On the biaxial strain in the (11-20) plane required for a chosen density in IrRu3 (P-3m1)

For IrRu3 (P-3m1), we seek the biaxial strain in the (11-20) plane that yields a density of 15.088 g/cm³ to within 0.040 g/cm³, by means of PBEsol calculations in VASP 6.6.1. No settings other than -2, -1, 0, +1 and +2 % were included in the calculations.

The first calculation, at 0 %, gives 15.219 g/cm³.

The result to date is too high. It is established that stretching a crystal usually lowers its density, so the search continues with +1 %, for which a value of 15.006 g/cm³ is obtained.

The target of 15.088 g/cm³ lies between the results for the adjacent settings 0 % and +1 %, yet neither falls within the tolerance. The closer of the two is +1 %, at 15.006 g/cm³, and linear interpolation places the target at approximately +0.6 %.